This part records a search among 12 crystals that contain phosphorus for a density of 2.61 g/cm³, within 0.20 g/cm³. Each candidate was calculated on its own with r2SCAN in VASP 6.6.1.

Each candidate is listed below with its mean atomic mass, known in advance.

| candidate | mean atomic mass (u) |
|---|---|
| Ga5Sb3P2 (Imm2) | 78 |
| CoIrAsP (Pmm2) | 89 |
| GaB5As3P3 (P3m1) | 37 |
| ZnBeGeSnP4 (I-4) | 49 |
| Al5AsP4 (Imm2) | 33 |
| Al3Ga2InP6 (Pm) | 43 |
| Ga2PN (Cm) | 46 |
| Be2PbP2 (P-3m1) | 57 |
| Ga3In4As6P (R3m) | 82 |
| Ga2InP3 (Cmc2_1) | 58 |
| ErP (rock salt) | 99 |
| In2PN (Pmc2_1) | 69 |

Among crystals that contain phosphorus, the earlier calculations mostly pair a higher mean atomic mass with a higher density. I applied this rule only to crystals that contain phosphorus when choosing the next candidate.

The first candidate was Ga3In4As6P. Its density came out as 5.32 g/cm³. That is too high, so I moved to a crystal with a lower mean atomic mass: Be2PbP2, at 57 u. It gave 5.57 g/cm³. Against the rule of thumb, Be2PbP2 took the value further from the target. The mean atomic mass evidently does not decide everything, but I continued the search. Since the result was too high, the next candidate needed a lower mean atomic mass. I chose Al5AsP4, with 33 u, and got 2.65 g/cm³. This crystal is the one I was looking for, so the search ends here.